The strain along [100] under uniaxial stress required for HfMoO5 (Pm) to have a density of 6.356 g/cm³, within a tolerance of 0.007 g/cm³, is found through a series of PET-MAD-S 1.6+D3(BJ) calculations in UPET. Runs can be carried out at -4.5, -3, -1.5 and 0 %, and at no other setting.

The opening run is made at 0 % and gives 6.308 g/cm³. It is known that stretching a crystal usually lowers its density. As the result so far is too low, the search moves to -3 %, where the value is 6.402 g/cm³.

By a linear estimate through the last two points, the target lies at about -1.5 %. The next run therefore uses -1.5 % and gives 6.357 g/cm³. This satisfies the tolerance, which concludes the search.